The target is a volume per atom of 45.596 Å³ for Cs2HgS2 (Pbam), with a tolerance of 0.500 Å³. The setting varied is share of S replaced by Te, and each point is calculated with PBEsol in GPAW 26.7.0. No settings other than 0, 25, 50, 75 and 100 % can be run.

The first run, at 75 %, gives 44.021 Å³.

The value is too low, but a single point gives no direction. At 50 % the result is 41.197 Å³.

A straight line through the last two runs reaches the target at about 89 %. The nearest available setting is 100 %, which gives 46.749 Å³.

The search ends without a match. The results at 75 % and 100 %, which are neighbours among the available settings, bracket 45.596 Å³, yet both fall outside the tolerance. 100 % comes closest, at 46.749 Å³. Linear interpolation puts the target near 89 %.